Among 17 films with (11-20) faces, a crystal with an electron affinity of 1.5 eV, within 0.1 eV, is sought. Calculations with HSEsol in VASP are carried out for one candidate after another. The crystal structures had been relaxed with r2SCAN before these calculations. Values of the band gap from earlier calculations are given below for all candidates.

```
candidate          crystal structure             film  band gap (eV)
Y2ScAlO6(11-20)                P-6m2            5.3 Å          4.317
Al4GaSb5(11-20)                  R3m            8.7 Å          1.322
HgCdTe2(11-20)                  P3m1            9.2 Å          1.766
CdO(11-20)                  wurtzite            7.3 Å          1.838
Si2Ge(11-20)                    P3m1  5.8 Å, H-capped          2.125
GeSnTeSe(11-20)                  R3m            8.4 Å          1.173
AlGa4P5(11-20)                   R3m            7.7 Å          1.904
NaBeAs(11-20)               P6_3/mmc            7.6 Å          2.264
Al3In2P5(11-20)                  R3m            8.0 Å          2.040
MgZnO2(11-20)                   R-3m            7.5 Å          2.249
MgZn4S5(11-20)                   R3m            7.8 Å          3.797
Al3AsPN(11-20)                  P3m1            5.5 Å          1.373
Si2Ge2SnC(11-20)                P3m1            7.6 Å          0.446
AlGa2In2P5(11-20)                R3m            7.9 Å          1.965
RbPb2AsBr2(11-20)              P-6m2            8.6 Å          1.215
Cd2HgTeS2(11-20)                P3m1            6.4 Å          2.057
Al3As2P(11-20)                  P3m1            4.0 Å          2.824
```

In the earlier results for films with (11-20) faces, the electron affinity was mostly smaller for crystals whose band gap is larger. This trend guided the order in which candidates were examined. The first candidate is Al3As2P(11-20), and its electron affinity comes out as 3.5 eV. The last value lies above the target. Moving to a larger band gap, Y2ScAlO6(11-20) (4.317 eV) is calculated, and 1.6 eV is obtained. The target of 1.5 eV is matched within the tolerance by this crystal, and the search was closed after two runs.